In this exercise, the minimum direct gap of 10 crystals that contain gallium is calculated one candidate at a time, using HSE06@PBE in GPAW, until one comes within 0.1 eV of 4.7 eV. Each crystal structure was first relaxed with PBE, and the calculations were then performed on the relaxed structures. The following table gives the known mean atomic mass for each candidate.

\begin{tabular}{lrr}
\hline
candidate & structure & mean atomic mass (u) \\
\hline
AlGaBSb3 & C222\_1 & 78.8 \\
Al2Ga5InN8 & Cm & 39.3 \\
AlGa2As2P & P3m1 & 57.9 \\
Ga4AsP3 & Amm2 & 55.8 \\
MgGa2O4 & spinel & 32.5 \\
GaAuS3 & C2/c & 72.6 \\
Al2GaIn3N6 & P3m1 & 46.0 \\
Al2GaInO6 & P-6m2 & 33.5 \\
AlGa7N8 & Cm & 39.2 \\
Al5GaAsP5 & Cm & 36.2 \\
\hline
\end{tabular}

To guide the choice, we rely on earlier results for crystals that contain gallium: where the mean atomic mass is higher, the minimum direct gap is mostly smaller. The search begins with Al5GaAsP5, for which the result is 2.6 eV. Since the value is too low, we try MgGa2O4, whose mean atomic mass is lower at 32.5 u. The result is 4.7 eV. That matches the target of 4.7 eV within the tolerance, and the search is complete after two runs.